Using PBEsol in GPAW, we search 11 crystals of space group Cm that contain sulfur for one with an effective electron mass of 1.99 mₑ, allowing a deviation of 0.02 mₑ. Candidates are calculated one at a time.

The table below collects the minimum direct gap of the candidates, taken from earlier calculations.

| candidate | minimum direct gap (eV) |
|---|---|
| Mg5PbSe4S2 | 1.955 |
| Sb2As2Te3S3 | 0.463 |
| Mg4Pb4SeS7 | 1.583 |
| Cd5PbSe3S3 | 1.200 |
| Zn5PbSe4S2 | 1.545 |
| Na2MgSnSe3S | 1.143 |
| Zn5CdSe3S3 | 1.361 |
| Cd4TeS3 | 0.363 |
| ZnCd3S4 | 1.194 |
| Zn3Cd3Te5S | 0.597 |
| Cd2SeS | 0.750 |

Among crystals of space group Cm that contain sulfur, earlier results suggest that the effective electron mass is mostly larger when the minimum direct gap is larger. The search makes use of this trend.

A first calculation for Sb2As2Te3S3 gives 0.14 mₑ. Too low. The next choice is Mg5PbSe4S2, with a larger minimum direct gap of 1.955 eV, and it yields 1.99 mₑ. Since this is close enough to 1.99 mₑ, we have found the crystal and stop here after two runs.